# Finding the share of In replaced by Ga that gives InSb (zinc blende) a target volume per atom

The task is to find the share of In replaced by Ga that gives InSb (zinc blende) a volume per atom of 34.935 Å³, to within 0.300 Å³. The runs use PBE in VASP. Calculations are available only at the following settings: 0, 25, 50, 75 and 100 %.

Starting at 100 %, the run gives 30.046 Å³.
Starting at an extreme setting gave a value below the target. The remaining candidates therefore all lie on one side, and 50 % is tried next. The result is 33.211 Å³.
From the last two runs, a linear estimate gives about 23 %. The closest available setting, 25 %, yields 34.849 Å³.
That falls within the tolerance, which ends the search. It took three runs in total.